A formation energy of -0.82 eV/atom, within 0.08 eV/atom, is looked for among 14 crystals of space group C222_1. Candidates are calculated singly with PBEsol in VASP.

For reference, volume per atom is listed below for all candidates, taken from calculations made earlier.

```
candidate   volume per atom (Å³)
Ba2Si3Ge                   25.55
ZnCdHgSe3                  26.41
Li2HgGeO4                  12.61
AlIn2Sb3                   32.70
Na2ZnGeO4                  13.54
CsCuBr3                    29.58
AlIn2B2Sb5                 26.13
Ba2SiGe3                   26.74
In3SbP2                    28.16
LaN3O9                     16.28
Ga2InN3                    12.62
LuSc2TaO7                  11.68
Na2CdSiO4                  14.24
Na2ZnSiO4                  12.78
```

The candidates were chosen with the help of a trend seen in earlier results for crystals of space group C222_1: where the volume per atom is larger, the formation energy is mostly higher as well.

The search is started with AlIn2Sb3. Its formation energy is found to be -0.08 eV/atom. Too high a value is found, so the search moves to a smaller volume per atom. For Ba2SiGe3, with 26.74 Å³, -0.50 eV/atom is obtained. Since the value is too high, a smaller volume per atom is looked for. Ba2Si3Ge (25.55 Å³) is chosen and gives -0.42 eV/atom. For Ba2Si3Ge, the value moved away from the target, contrary to the rule of thumb. The volume per atom is therefore not the only factor, and the search goes on. With the result above the target, LaN3O9 is calculated next, as its volume per atom of 16.28 Å³ is smaller. This yields -0.77 eV/atom. This crystal matches the target of -0.82 eV/atom within the tolerance and is taken as the result of the search.